Among 14 crystals of space group Imm2 that contain nitrogen, one is sought whose density equals 8.656 g/cm³ to within 0.400 g/cm³. Calculations with r2SCAN in VASP are made for a single candidate at a time.

The table below lists the known mean atomic mass of each candidate.

| candidate | mean atomic mass (u) |
|---|---|
| ZrHf4CN4 | 87.3 |
| TaNb3N4 | 64.5 |
| Ti2Mo2CN | 52.3 |
| Ta3WN4 | 97.8 |
| SrSi6N8 | 24.5 |
| Hf2Ti2MoN5 | 61.9 |
| TiW3N2 | 104.6 |
| Ge2N2O | 37.9 |
| Sc3AlInN5 | 34.7 |
| Ga3PN2 | 44.7 |
| B3As2N | 32.7 |
| Zr4NbC3N2 | 52.2 |
| GaIn2SbN2 | 74.9 |
| Hf2Ti3C2N3 | 56.7 |

The choice is guided by earlier results for crystals of space group Imm2 that contain nitrogen, in which a higher mean atomic mass usually accompanies a higher density.

Hf2Ti2MoN5 is taken first, and its density is 9.790 g/cm³. Since the result is above the target, Ti2Mo2CN is chosen next for its lower mean atomic mass of 52.3 u. Its result is 6.864 g/cm³. Linear estimate from the last two results: mean atomic mass about 58.2 u. Closest remaining candidate: Hf2Ti3C2N3, at 56.7 u. Result: 8.786 g/cm³. This crystal is therefore the one being looked for.